At which strain along [0001] under uniaxial stress does the maximum zone-centre phonon frequency without LO shift of Ti (hcp) reach 180.5 cm⁻¹, within 0.8 cm⁻¹? We answer this with PBEsol calculations in Quantum ESPRESSO. The accessible settings are restricted to 0, +0.75, +1.5 and +2.25 %.

We begin at +0.75 % and obtain 185.2 cm⁻¹.
Too high, but the trend is not yet known. A second run at +2.25 % yields 177.7 cm⁻¹.
Linear estimation puts the target at about +1.69 %. The nearest setting available is +1.5 %, giving 180.0 cm⁻¹.
This meets the target of 180.5 cm⁻¹ within tolerance, ending the search after three runs.